# Pressure as a control on the mean nearest-neighbour distance of BaTiS3 (P6_3/mmc)

The task: find the pressure at which BaTiS3 (P6_3/mmc) has a mean nearest-neighbour distance of 2.5768 Å, within 0.0030 Å. We calculate with PBE in Quantum ESPRESSO. We restrict the search to 0, 1.5, 3, 4.5 and 6 GPa, since these are the only settings at which a run is possible.

The first run, at 0 GPa, gives 2.6261 Å.
The value so far is too high. Since pressure usually brings the atoms closer together, we move to 1.5 GPa, which gives 2.6110 Å.
We fit a straight line to the last two runs and read off about 4.9 GPa. The run at 4.5 GPa, nearest to that, gives 2.5859 Å.
A linear estimate from the last two runs points to about 5.6 GPa. We run at 6 GPa, the closest setting we have, and get 2.5748 Å.
This result meets the target within the tolerance, and the search ends.

We now collect the runs above in one table, keeping the order in which they ran.

```
pressure (GPa)	mean nearest-neighbour distance (Å)
0	2.6261
1.5	2.6110
4.5	2.5859
6	2.5748
```